# Choosing biaxial strain in the (11-20) plane to set the mean nearest-neighbour distance of SiC (P6_3mc)

Using LDA in SIESTA, I look for the biaxial strain in the (11-20) plane at which SiC (P6_3mc) reaches a mean nearest-neighbour distance of 1.8655 Å, within 0.0010 Å. I can run calculations only at the following settings: -1, 0, +1 and +2 %.

The first run, at 0 %, gives 1.8796 Å. Result so far: too high. It is known that stretching a crystal usually moves its atoms apart, which points to -1 %. That run gives 1.8662 Å. This meets the target within the tolerance, which ends the search after two runs.